# Finding the biaxial strain in the (0001) plane that gives Zn2Cd2SeS3 (P3m1) the wanted strain normal to the plane

This entry tracks the search for the biaxial strain in the (0001) plane that brings the strain normal to the plane of Zn2Cd2SeS3 (P3m1) to 1.049 %, within 0.200 %, using PET-OMAD-S calculations in UPET 0.3.1. Runs exist for -3, -1.5, +1.5 and +3 % and for no other settings.

At +3 %, the first result is −2.201 %.
The value so far is too low. Since a crystal that is stretched in a plane usually gets thinner across it, the next setting to try is −1.5 %, which gives 1.026 %.
That counts as a match for the target, and the search ends here after two runs.